## Finding the strain along [010] under uniaxial stress at which TaNbO4 (Pmmm) reaches a target mean nearest-neighbour distance

Which strain along [010] under uniaxial stress gives TaNbO4 (Pmmm) a mean nearest-neighbour distance of 2.0061 Å, allowing 0.0005 Å? The answer comes from calculations with PBEsol, run in Quantum ESPRESSO 7.5. Runs can only be done at -0.5, 0, +0.5 and +1 %. Nothing in between is available.

Starting at -0.5 %, the calculation returns 2.0031 Å. So far the result is too low. It is known that stretching a crystal usually moves its atoms apart. This points to +0.5 % as the next setting, and it gives 2.0096 Å. From a linear estimate through the last two points, the target lies near -0.04 %. The closest available setting, 0 %, yields 2.0063 Å. That is close enough to the target of 2.0061 Å, so the search stops here after three runs.

The table lists all runs described above, in the order in which they were made.

```
strain (%)  mean nearest-neighbour distance (Å)
-0.5                                     2.0031
0.5                                      2.0096
0                                        2.0063
```